InBAsP (R3m): density against pressure

Which pressure gives InBAsP (R3m) a density of 5.51 g/cm³, to within 0.04 g/cm³? Calculations with PBE in GPAW are used to find out. Consider only 0, 2.5, 5 and 7.5 GPa, since runs at any other setting are not possible here.

A first calculation at 0 GPa gives 4.91 g/cm³. The current result is too low. It is known that pressure raises the density. The search therefore moves to 5 GPa, which gives 5.62 g/cm³. Between 0 GPa and 5 GPa the value passes the target, so the next setting is 2.5 GPa. The result is 5.44 g/cm³. The search ends without a setting that meets the target 5.51 g/cm³. The results for the neighbouring settings 2.5 GPa and 5 GPa bracket it, yet both lie outside the tolerance. Setting 2.5 GPa comes closest, with 5.44 g/cm³. By linear interpolation, the target would be reached at about 3.5 GPa.

All runs are tabulated below in the order performed.

```
pressure (GPa),density (g/cm³)
0,4.91
5,5.62
2.5,5.44
```